# Which of the crystals of space group P3m1 has the wanted minimum direct gap?

To find which of 11 crystals of space group P3m1 has a minimum direct gap of 0.8 eV within 0.1 eV, we run r2SCAN calculations in GPAW, one candidate at a time.

The formation energy of every candidate is already known from earlier calculations. The table below collects these values.

| candidate | formation energy (eV/atom) |
|---|---|
| HfSi2C3 | -0.16 |
| AlCuNF | -1.45 |
| Cd2HgS3 | -0.63 |
| Mg4TeSe3 | -1.35 |
| Zn5SnTe6 | -0.45 |
| MgZn3O4 | -1.94 |
| MgCd2Se2S | -0.95 |
| LuCuS2 | -1.58 |
| Si9Ge7 | 0.03 |
| Zn5PbS6 | -0.88 |
| Mg3TeSeS | -1.36 |

The choice is guided by earlier results for crystals of space group P3m1: those whose formation energy is higher mostly have a minimum direct gap that is smaller.

1. We begin with MgCd2Se2S, whose minimum direct gap comes out as 1.4 eV.
2. With the result above the target, we try Zn5SnTe6, whose formation energy of -0.45 eV/atom is higher. Its result is 1.1 eV.
3. That is too high, so we turn to a crystal with a higher formation energy: HfSi2C3, whose formation energy is -0.16 eV/atom. It gives 0.8 eV.

So this crystal is the one sought, found in three runs.